Task: find the strain along [110] under uniaxial stress at which the density of Ca3PbO (Pm-3m) reaches 5.12 g/cm³, within 0.01 g/cm³. Each trial is an AM05 calculation in SIESTA. Runs can only be set up at the following settings: -1, 0, +1 and +2 %.

Starting at 0 %, the result is 5.09 g/cm³.

So far the result is too low, and it is known that stretching a crystal usually lowers its density. The search therefore continues with -1 % and obtains 5.12 g/cm³. That is close enough to 5.12 g/cm³ to lie within the tolerance, so the search stops after two runs.